To answer at which biaxial strain in the (0001) plane the mean nearest-neighbour distance of AlGa5N6 (P3m1) reaches 1.951 Å within 0.001 Å, runs with PET-OMAD-S in UPET are carried out. Within this work, runs are possible at 0, +0.8, +1.6 and +2.4 % and at no other settings.

A first run is made at +0.8 % and gives 1.940 Å.

It is known that stretching a crystal usually moves its atoms apart. With the present value too low, the next run therefore uses +2.4 %, which yields 1.950 Å.

Here the tolerance is met, and the search stops after two runs in total.